Which biaxial strain in the (001) plane gives Ga2AsP (P-4m2) a band gap of 0.664 eV, within 0.020 eV? Calculations with WC, carried out in GPAW 26.7.0, settle this. Runs can be carried out at -2, -1, 0, +1 and +2 %, and at no other setting.

At 0 %, the first calculation gives 0.926 eV. Since the value is too high and one run gives no trend, a further run follows at -1 %. It gives 0.969 eV. The last change took the value further from the target. The setting is moved to the other side, to +1 %. The result is 0.802 eV. A linear estimate from the last two results points to about +2.7 %. The closest setting that can be used is +2 %. It yields 0.652 eV. With this value the target is reached within the tolerance. The search is complete.